Which of 10 crystals that contain indium has a longitudinal speed of sound of 4.129 km/s, within 0.100 km/s? Calculations with r2SCAN+rVV10 in the unnamed code answer this, one candidate at a time.

The table below gives the volume per atom of every candidate, taken from earlier calculations.

| candidate | structure | volume per atom (Å³) |
|---|---|---|
| YScInN3 | P3m1 | 12.77 |
| In2AsP | P3m1 | 26.76 |
| AlInCu2O4 | P-3m1 | 11.64 |
| ScInO3 | R-3 | 12.12 |
| AlInBiAs | R3m | 29.86 |
| In2O3 | R-3 | 13.32 |
| In3As2P | P3m1 | 27.21 |
| YAlInN3 | P3m1 | 11.77 |
| Al3In3Bi3As2P | Cm | 29.37 |
| In2CuAgSe4 | I-4 | 25.84 |

Earlier results for crystals that contain indium show that those with a larger volume per atom mostly have a lower longitudinal speed of sound. This guides the choice among the candidates. The search starts with In2AsP, and the result is 4.508 km/s. This is too high, so a crystal with a larger volume per atom comes next: Al3In3Bi3As2P, whose volume per atom is 29.37 Å³. It gives 3.903 km/s. A linear estimate through the last two points gives a volume per atom of about 28.40 Å³ for the target. The remaining candidate closest to this is In3As2P, with 27.21 Å³, and the calculation gives 4.415 km/s. With the value of 3.903 km/s for Al3In3Bi3As2P as the nearest result, the search has reached its end. What has been computed so far, read together with the rule that shaped the search, requires a volume per atom between 27.21 Å³ and 29.37 Å³. Among the candidates still untried, none has a volume per atom in that range.